### A search among crystals of space group I-4m2 for a wanted volume per atom

We seek, among 13 crystals of space group I-4m2, a crystal with a volume per atom of 16.6 Å³. A deviation of 0.7 Å³ is accepted. Each candidate is calculated separately with PBEsol, using Quantum ESPRESSO.

Each candidate is listed with its mean atomic mass, which is known beforehand.

```
candidate    mean atomic mass (u)
RbAlH4                         19
AlCuRu2                        73
Sc2GeTe2Se2                    82
NbInSiGeO8                     36
YSc2GaN4                       38
GeBiAsTe4                     124
W2Si3C5                        51
Al2GaBiAs2                     80
AlIn2AsP2                      66
Ga3SbN2                        60
Hg3Pb2S5                      118
Sc2TeSe2                       75
GaSb2AsP2                      75
```

Earlier results for crystals of space group I-4m2 show a pattern. Those with a higher mean atomic mass mostly have a larger volume per atom. This guides the choice of candidates.

1. We begin with AlIn2AsP2. The result is 24.4 Å³.
2. The value is too high. A lower mean atomic mass is called for, so NbInSiGeO8 comes next (36 u). The result is 11.0 Å³.
3. On a linear estimate, the target corresponds to a mean atomic mass of about 49 u. The nearest remaining candidate is W2Si3C5, with a mean atomic mass of 51 u. It yields 11.3 Å³.
4. This is too low. The next candidate should have a higher mean atomic mass. We take Ga3SbN2, with a mean atomic mass of 60 u. It gives 16.2 Å³.

The result matches the target of 16.6 Å³. This crystal is the one sought.